A crystal with a set change in volume per atom, sought among point defects in crystals that contain arsenic

The 11 candidates are point defects in crystals that contain arsenic, and the aim is a change in volume per atom of 1.483 % within 0.090 %. Calculations use SevenNet-l3i5 in SevenNet 0.13.0, one candidate per run.

Known distance to the site's neighbours of the candidates, from previous calculations:

```
candidate,crystal structure,defect,mean distance to neighbours (Å)
Ga2AsN,P3m1,"C-doped, cell of 32 atoms",2.054
Al2In5AsP6,Imm2,"Zn-doped, cell of 28 atoms",2.449
Al2GaInSbAs3,P1,25% Ge,2.505
BAs,zinc blende,"P-doped, cell of 54 atoms",2.014
Al3In2SbAs4,R3m,"Te-doped, cell of 30 atoms",2.749
GaIn3AsN3,Cm,"C-doped, +1% biaxial strain in the (11-20) plane, cell of 32 atoms",2.138
GaInAsP,Pmm2,25% Sn,2.636
In3CuAs2Te2,P-4m2,"Mn-doped, cell of 32 atoms",2.715
AlGaSbAs,Pm,12.5% Sn,2.783
Ga3In3As2P4,P3m1,"Sb-doped, cell of 36 atoms",2.763
In5AsP4,R3m,25% Sn,2.819
```

Previous results for point defects in crystals that contain arsenic indicate that a larger distance to the site's neighbours mostly comes with a larger change in volume per atom. Candidates were chosen with this in mind. For GaInAsP with 25% Sn, taken first, the change in volume per atom is 0.310 %. The value lies below the target. A larger distance to the site's neighbours is therefore sought, and AlGaSbAs with 12.5% Sn, at 2.783 Å, gives 1.486 %. This crystal matches the target, so the search is stopped. Total: two runs.